**Finding the biaxial strain in the (001) plane that gives NbMnAlCo (F-43m) a target mean nearest-neighbour distance**

For NbMnAlCo (F-43m) we ask which biaxial strain in the (001) plane gives a mean nearest-neighbour distance of 2.540 Å within 0.001 Å. The answer comes from a series of PBEsol calculations carried out in GPAW 26.7.0. Our choice is restricted to -1.5, -1, -0.5 and 0 %, because these are the only settings at which a run can be done.

We begin with 0 %, which gives 2.550 Å. The value so far is too high. Since stretching a crystal usually moves its atoms apart, the next run uses -0.5 %, which gives 2.544 Å.

Drawing a straight line through the last two points, we expect the target at about -0.83 %. At -1 %, the nearest setting we can use, the result is 2.539 Å. Since this lies within the tolerance, we stop here.